### Finding the pressure that gives BN (P6_3/mmc) a target band gap

At what pressure does BN (P6_3/mmc) reach a band gap of 3.99 eV, to within 0.01 eV? Calculations with r2SCAN+rVV10 in VASP can settle this. You can't pick an arbitrary value here. Runs are possible only at 0, 0.5, 1 and 2 GPa.

Starting at 0 GPa, the run gives 4.11 eV.

Too high on the first try, and that try was already at one end of the range. So the remaining candidates all lie on one side, and the next run uses 1 GPa, giving 3.99 eV.

That meets the target within the tolerance, and the search ends here.